**Screening crystals that contain zirconium for a target minimum direct gap**

A minimum direct gap of 3.753 eV, with a tolerance of 0.100 eV, is to be found among 12 crystals that contain zirconium. Each candidate is calculated separately with G0W0@PBE in VASP. Prior to these calculations, the geometries were relaxed using another method, PBE+D3(BJ). Values of mean atomic mass are known in advance for all candidates and are shown below.

| candidate | mean atomic mass (u) |
|---|---|
| ZrHfSi2O8 (Amm2) | 38 |
| SrZrI2O2 (P4mm) | 77 |
| ZrBrN (Pmmn) | 62 |
| ZrPtSe2S2 (Pm) | 85 |
| ZrHf2S6 (R-3) | 71 |
| ZrSnSe2S2 (P3m1) | 72 |
| ZrS2 (CdI2 type) | 52 |
| ZrHf2TiS8 (P2/m) | 63 |
| ZrSnSeS3 (P3m1) | 64 |
| ZrPtSe2S2 (P2/m) | 85 |
| ZrSnO4 (P-3m1) | 46 |
| ZrS3 (P2_1/m) | 47 |

Previous results on crystals that contain zirconium were used as a guide. For these, a higher mean atomic mass has mostly been accompanied by a smaller minimum direct gap.

Starting with ZrHf2S6, a value of 2.281 eV is found. As the result is below the target, ZrS2 was chosen next for its lower mean atomic mass (52 u). This gives 2.348 eV. To bring the result up, ZrHfSi2O8 was tried, having a lower mean atomic mass of 38 u. It gives 4.756 eV. Taking the last two results as a straight line, the target corresponds to a mean atomic mass of roughly 44 u. ZrSnO4 (46 u) is the nearest remaining candidate, and 3.699 eV is obtained for it. The search therefore stops here, since this is the crystal that was sought.